Calculations with LDA in Quantum ESPRESSO are used to find the biaxial strain in the (0001) plane that gives AlBN2 (R3m) a mean nearest-neighbour distance of 1.629 Å, with a tolerance of 0.001 Å. Runs are available at -1, -0.5, 0, +0.5 and +1 % and at no intermediate or further settings.

At 0 %, the first calculation gives 1.632 Å.
The result so far is too high. Since stretching a crystal usually moves its atoms apart, the next run used −1 %, which gave 1.625 Å.
A linear estimate from the last two results gives about −0.43 %. The closest setting that can be used is −0.5 %, and it gives 1.629 Å.
This is within the tolerance, so the search ends after three runs.

All runs described above are summarised in the following table in chronological order.

| strain (%) | mean nearest-neighbour distance (Å) |
|---|---|
| 0 | 1.632 |
| −1 | 1.625 |
| −0.5 | 1.629 |